Among 12 crystals of space group R3 that contain oxygen, we seek a lattice parameter a of 5.2072 Å, allowing a deviation of 0.0300 Å. Calculations with PET-MAD-S 1.6 in UPET proceed one candidate at a time.

The table below gives the known mean atomic mass of each candidate.

```
candidate,mean atomic mass (u)
LaYScAlO6,40
Li2NbSbO6,32
Mg2TiSiO6,22
NaV2HO6,22
AlGa3O6,33
MgCdPb2O6,65
MgCdGe2O6,38
AlGaIn2O6,42
V2CuHO6,26
LuGa2InO6,53
Cd2SiGeO6,42
MgCdSn2O6,47
```

Earlier results for crystals of space group R3 that contain oxygen show that those with a higher mean atomic mass mostly have a larger lattice parameter a. This guides the choice of candidates.

We begin with MgCdGe2O6, which gives 5.0444 Å.

We are below the target and move to MgCdSn2O6, whose mean atomic mass of 47 u is higher. This gives 5.3849 Å.

Since the result exceeds the target, the next candidate has a lower mean atomic mass. We take AlGaIn2O6 (42 u) and find 5.2207 Å.

With this crystal the search reaches its goal. It takes three runs in all.